Selecting a crystal by density from among crystals that contain sulfur

Target: a density of 4.27 g/cm³, within 0.10 g/cm³, among 12 crystals that contain sulfur. Candidates are calculated sequentially with PBEsol in VASP. The table below gives the known mean atomic mass of every candidate.

```
candidate,structure,mean atomic mass (u)
Zn2Pb2SeS3,P3m1,90
CuSO4,Cmcm,27
MgCr4S6,R-3,39
Pb4TeS3,Cm,132
Cu5TeS4,Cm,57
Hf3P2S3,P-62m,87
Ag2S,P2_12_12_1,83
CaTi2PbS6,P4/mmm,54
Zn2SeS,Pmmn,60
CaGa2S4,Cccm,44
Tl2S3N2O3,Pm,58
As4SeS,Pc,68
```

In earlier results for crystals that contain sulfur, crystals whose mean atomic mass is higher mostly have a density that is higher as well. This trend steers the search. We begin with Hf3P2S3, which gives 7.71 g/cm³. As the value exceeds the target, a crystal with a lower mean atomic mass is chosen next. This is MgCr4S6, at 39 u, and the result is 4.27 g/cm³. That matches the target within the tolerance, and the search stops.